Tuning the lattice parameter a of Zr2Hf2Se3S5 (single layer) by share of S replaced by Te

At what share of S replaced by Te does the lattice parameter a of Zr2Hf2Se3S5 (single layer) come to 3.6526 Å, within 0.0070 Å? Calculations with PBEsol in VASP will settle this. We should keep in mind that runs can only be made at the following settings: 0, 20, 60, 80 and 100 %.

We begin at 60 % and obtain 3.7094 Å.

The value is above the target. With a single point the direction is not yet known, so a second run follows at 20 %. It gives 3.6728 Å.

The step helped but fell short, so we push on to 0 %, which yields 3.6531 Å.

This is within the tolerance, and the search is complete after three runs.